HfWMo2N4 (P2/m): adjusting the pressure to set the change in volume per atom

To find the pressure at which HfWMo2N4 (P2/m) has a change in volume per atom of −2.53 % (within 0.10 %), I ran PET-MAD-S 1.6 calculations in UPET. Calculations can only be done at 2, 4, 6 and 8 GPa.

The first run, at 6 GPa, gives −1.98 %.
That is too high, and one run does not show which way to go, so the second run is at 8 GPa. It gives −2.60 %.
That result is within the tolerance of the target, which ends the search.